### Finding the strain along [110] under uniaxial stress that gives LaRhAs (I4_1md) a chosen volume per atom

Our question is at what strain along [110] under uniaxial stress the volume per atom of LaRhAs (I4_1md) reaches 22.39 Å³, allowing a tolerance of 0.02 Å³. To answer it, we run calculations with PET-OMat-S in UPET. Only -1.5, 0, +1.5 and +3 % are available as settings for the runs, and any answer must be chosen from among them.

The first run is made at +3 % and gives a value of 22.52 Å³. Because the current value is too high, we need to push it the other way. Here a basic physical fact helps: stretching a crystal usually gives it more volume. Following it, we choose 0 % and obtain 22.34 Å³.

A straight line through the last two runs reaches the target at about +0.8 %. The nearest setting available is +1.5 %, and it gives 22.43 Å³. No setting hits the target 22.39 Å³ within the tolerance. It lies between the results for 0 % and +1.5 %, two neighbouring settings, and +1.5 % is the nearer of them, with 22.43 Å³. A straight line between those two results would meet the target at about +0.8 %.